# Screening of cadmium-doped crystals by maximum gap near the Fermi level

One candidate at a time, r2SCAN+D3(BJ)-ATM calculations in the unnamed plane-wave code are used to find which of 16 cadmium-doped crystals reaches a maximum gap near the Fermi level of 3.54 eV, to within 0.20 eV.

For reference, the distance to the site's neighbours of each candidate, known from previous calculations, is tabulated here.

\begin{tabular}{lrrr}
\hline
candidate & crystal structure & defect & mean distance to neighbours (Å) \\
\hline
CuBC4N4 & P-43m & Cd-doped, cell of 40 atoms & 2.1574 \\
ZnGa2O4 & spinel & Cd-doped, cell of 56 atoms & 2.1081 \\
Sc3InN4 & P4/mmm & Cd-doped, cell of 32 atoms & 2.3439 \\
ZrO2 & P4\_2/nmc & Cd-doped, cell of 48 atoms & 2.1873 \\
Al2GaInAsP3 & Cm & Cd-doped, cell of 48 atoms & 2.5360 \\
InCuTe2 & I-42d & Cd-doped, cell of 32 atoms & 2.8165 \\
AlAgS2 & P3m1 & Cd-doped, cell of 36 atoms & 2.6077 \\
GaAgSe2 & I-42d & Cd-doped, cell of 40 atoms & 2.6116 \\
Al4Se3S & P3m1 & Cd-doped, cell of 32 atoms & 2.5639 \\
NbInO4 & P2/c & Cd-doped, cell of 24 atoms & 2.2445 \\
ZnGeO3 & R3c & Cd-doped, cell of 40 atoms & 2.1062 \\
LaGaO3 & R-3c & Cd-doped, cell of 30 atoms & 2.1489 \\
AlCuSe2 & I-42d & Cd-doped, cell of 40 atoms & 2.6495 \\
ScSbO4 & I-4 & Cd-doped, cell of 48 atoms & 2.1115 \\
ZnAl2O4 & spinel & Cd-doped, cell of 56 atoms & 2.0755 \\
MgInAg2F7 & Imma & Cd-doped, cell of 44 atoms & 2.2317 \\
\hline
\end{tabular}

Earlier results for cadmium-doped crystals show that those with a larger distance to the site's neighbours mostly have a smaller maximum gap near the Fermi level. This trend, which holds for cadmium-doped crystals, was used to guide the choice.

First run, Cd-doped GaAgSe2: maximum gap near the Fermi level 0.85 eV. Too low. Next is Cd-doped CuBC4N4, whose distance to the site's neighbours is smaller (2.1574 Å). Result: 3.02 eV. The value falls short of the target. A smaller distance to the site's neighbours is chosen, that of Cd-doped ZnAl2O4 (2.0755 Å), giving 4.58 eV. The target corresponds, by a straight line through the two latest results, to a distance to the site's neighbours of about 2.1301 Å. Cd-doped ScSbO4 is closest at 2.1115 Å. It gives 3.45 eV. With this result the search ends, since this crystal is the one being looked for.